Tuning the volume per atom of K3NaCu4Mo4N8 (I-4m2) through the pressure

The aim of this part of the work was to locate the pressure for which the volume per atom of K3NaCu4Mo4N8 (I-4m2) equals 14.97 Å³ within a tolerance of 0.06 Å³. The calculations were carried out with PET-OMAD-S in UPET. Since runs are possible only at 0, 1.5, 3, 4.5 and 6 GPa, the answer is restricted to these values.

At 0 GPa, the initial run gives 15.84 Å³. It is known that pressure lowers the volume per atom. As the current result was too high, this pointed to 3 GPa as the next setting, and the run there gave 15.20 Å³. From a linear estimate through the previous two runs, the target should lie at about 4.1 GPa. The closest setting that can be used is 4.5 GPa, and it gives 14.94 Å³. The result is thus within the tolerance, and the search concluded after three runs in total.